This workflow searches 8 crystals of space group R-3m that contain carbon for a Fermi velocity of 5.100 ×10⁵ m/s, accepting results within 0.040 ×10⁵ m/s. Each candidate is calculated in turn with WC in FLEUR MaX-R8.1. The geometries used here were obtained from an earlier relaxation with r2SCAN.

The table below gives the known mean atomic mass of every candidate.

\begin{tabular}{lr}
\hline
candidate & mean atomic mass (u) \\
\hline
Ti2CN & 30.4 \\
VMoC2 & 42.7 \\
WMoC2 & 76.0 \\
HfTaC2 & 95.9 \\
ZrTiC2 & 40.8 \\
TiVC2 & 30.7 \\
TiMoC2 & 42.0 \\
HfTiC2 & 62.6 \\
\hline
\end{tabular}

The search draws on a trend seen in earlier results for crystals of space group R-3m that contain carbon, where a higher mean atomic mass mostly comes with a higher Fermi velocity. First, TiVC2 is calculated, giving 4.095 ×10⁵ m/s. The result lies below the target. We therefore move to a higher mean atomic mass and try HfTiC2 (62.6 u), which gives 5.705 ×10⁵ m/s. As the value exceeds the target, a crystal with a lower mean atomic mass is chosen next. This is VMoC2, at 42.7 u, and the result is 5.128 ×10⁵ m/s. With this result inside the tolerance, the crystal sought has been found.